We ask what biaxial strain in the (010) plane brings the density of NaLi2Sc3N3Cl3 (Cm) to 2.97 g/cm³, allowing a deviation of 0.01 g/cm³. The answer is sought through calculations with r2SCAN+rVV10 in the unnamed plane-wave code. At our disposal are runs at the settings -1.2, 0, +1.2 and +2.4 % and at no others, and it is within this set that the answer has to be found.

The search opens with a run at -1.2 %, which gives 3.06 g/cm³. It is known that stretching a crystal usually lowers its density. With the current value too high, this fixes the side on which the search must continue, and the run with +1.2 % returned 2.95 g/cm³.

The target thus lies between the results at -1.2 % and +1.2 %, so the next run is made at 0 %, between the two. It gives 3.01 g/cm³. The search ends without a setting that meets the tolerance. The neighbouring settings 0 % and +1.2 % give results on either side of 2.97 g/cm³, but neither lies close enough to it. The nearer of the two is +1.2 %, with 2.95 g/cm³, and a straight line between the two results reaches 2.97 g/cm³ at about +0.8 %.